Using PET-OMAD-S+D3(BJ) in UPET, we calculate the lattice thermal conductivity at 300 K of 10 crystals that contain zinc one after the other until one of them comes within 0.70 W/(m K) of 18.27 W/(m K). The candidates and their transverse speed of sound, as known from earlier calculations, are these:

| candidate | structure | transverse speed of sound (km/s) |
|---|---|---|
| Zn3Te2Se | Imm2 | 2.045 |
| Zn2SiGeAs4 | I-4 | 2.798 |
| Zn5Te2Se2S | R3m | 2.172 |
| MgZn5Se6 | Pmm2 | 2.190 |
| Zn2SiGeP4 | I-4 | 3.578 |
| MgZnHgS3 | P3m1 | 1.965 |
| MgZn5Te6 | Pmm2 | 1.915 |
| ZnBeS2 | Pmc2_1 | 3.559 |
| Zn2SiGeSb4 | I-4 | 2.216 |
| MgZn5S6 | Pmm2 | 2.721 |

To choose among the candidates, we relied on a trend seen in earlier results for crystals that contain zinc: a higher transverse speed of sound mostly comes with a higher lattice thermal conductivity at 300 K. The search begins with MgZn5Se6. Its lattice thermal conductivity at 300 K is 10.62 W/(m K). The last result falls short, so we go to MgZn5S6, where the transverse speed of sound is higher (2.721 km/s). The calculation gives 18.73 W/(m K). This crystal is the one the search was after. Finding it took two runs in total.